Among 11 crystals of two elements, the one with a heat capacity at 300 K of 19.5 J/(K·mol of atoms), within 0.2 J/(K·mol of atoms), was sought. The heat capacity at 300 K was calculated for one candidate at a time with PET-OMAD-S in UPET 0.3.1.

Earlier calculations have provided the volume per atom for each candidate. These values are given below.

```
candidate    structure  volume per atom (Å³)
NbPt2             Immm                15.535
ScNi2      cubic Laves                13.169
TaPd            P4/mmm                15.738
YAu2            I4/mmm                20.141
ZrSi              Cmcm                17.284
TaN          NiAs type                10.635
Al3Ru2          I4/mmm                13.434
PdO           P4_2/mmc                12.311
NbSb2             C2/m                22.183
Ca2Bi           I4/mmm                32.006
SiC           wurtzite                10.355
```

Earlier results for crystals of two elements show that those with a larger volume per atom mostly have a higher heat capacity at 300 K. This relation was used to guide the choice of candidates.

The first candidate is Al3Ru2, whose heat capacity at 300 K was calculated as 22.1 J/(K·mol of atoms).

As the value exceeded the target, SiC, whose volume per atom is smaller at 10.355 Å³, was calculated next and gave 13.7 J/(K·mol of atoms).

According to a linear estimate, a volume per atom of about 12.481 Å³ is required. The nearest candidate left is PdO, at 12.311 Å³, which gave 19.5 J/(K·mol of atoms).

With this, the sought crystal was found after three runs in total.